# Finding the strain along [110] under uniaxial stress that gives TiAl3 (I4/mmm) the wanted uniaxial stress

I am searching for the strain along [110] under uniaxial stress that brings the uniaxial stress of TiAl3 (I4/mmm) to 2.314 GPa, within 0.600 GPa. Each run is a MACE-MPA-0 calculation in MACE. For this, I am restricted to runs at -2, -1, +1 and +2 %.

Run 1 at −1 %: −3.015 GPa.
Result is too low. From physics, more stretching needs more tensile stress. Next I ran +2 %, and it gave 5.057 GPa.
The last two runs, joined by a straight line, point to about +1.0 %. The closest I can take is +1 %, which gives 2.669 GPa.
Close enough to 2.314 GPa. Search done.